Among 11 crystals of three elements, a crystal with a maximum zone-centre phonon frequency without LO shift of 369.08 cm⁻¹, within 20.00 cm⁻¹, was sought. Candidates were calculated one after another with PET-MAD-S 1.6 in UPET 0.3.1.

Values of the volume per atom, taken from earlier calculations, were available for all candidates and are listed below.

| candidate | structure | volume per atom (Å³) |
|---|---|---|
| Ti3VSi8 | Amm2 | 13.7 |
| NaMoC3 | cubic perovskite | 13.4 |
| Ta2CS | P6_3/mmc | 13.7 |
| MgHgSe2 | P3m1 | 28.1 |
| Cu3AsS3 | R3c | 18.0 |
| LiIn2Ge | Heusler | 21.8 |
| Li2CuBr3 | P-3m1 | 20.0 |
| AlW3C2 | P6_3/mmc | 12.4 |
| LiVS3 | R3c | 17.7 |
| TiWN | P31m | 12.0 |
| Hf3PtS8 | R-3m | 22.3 |

Among crystals of three elements, a larger volume per atom had mostly gone with a lower maximum zone-centre phonon frequency without LO shift in earlier results, and the candidates were chosen accordingly.

The first candidate, LiIn2Ge, gave a maximum zone-centre phonon frequency without LO shift of 211.64 cm⁻¹. Since the value was below the target, the search moved to a smaller volume per atom with Cu3AsS3, at 18.0 Å³, which gave 362.61 cm⁻¹. This was the crystal that had been looked for, and the search ended.